# Sheets that contain bromine screened for a target electron affinity

The task is to find, among 16 sheets that contain bromine, a crystal with an electron affinity of 3.919 eV, within 0.100 eV. Candidates are calculated one after another with PBE+D3(BJ) in GPAW 26.7.0. The following table gives the band gap of the candidates, as obtained in earlier calculations.

```
candidate,form,band gap (eV)
ScAgBr4,single layer,1.3
InBr3,single layer,2.9
InSb2Se4Br,2 layers,1.2
ZnGeBr6,2 layers,1.4
SbBrO,single layer,1.8
Mg2BrCl3,single layer,5.6
MgBr2,4 layers,4.6
NaLiNb2Br12,single layer,1.5
TiBrN,2 layers,0.6
HfBrN,2 layers,2.1
LiCuBr2,single layer,2.4
NbSe2Br2,2 layers,1.0
YBr3,3 layers,3.8
BiSbBr6,2 layers,2.4
Bi4BrCl3O4,2 layers,2.5
CdBr2,single layer,3.3
```

Among sheets that contain bromine, a larger band gap has mostly been found together with a smaller electron affinity in earlier results. The search makes use of this.

We begin with Bi4BrCl3O4, which gives 4.804 eV. Too high. We move to a larger band gap and take YBr3, whose band gap is 3.8 eV. The result is 3.604 eV. The last two results indicate, by a linear estimate, a band gap of roughly 3.5 eV. Among those left, CdBr2 with 3.3 eV is nearest, and its result is 3.898 eV. With this value the target of 3.919 eV is met within the tolerance, and this crystal is taken as the one sought.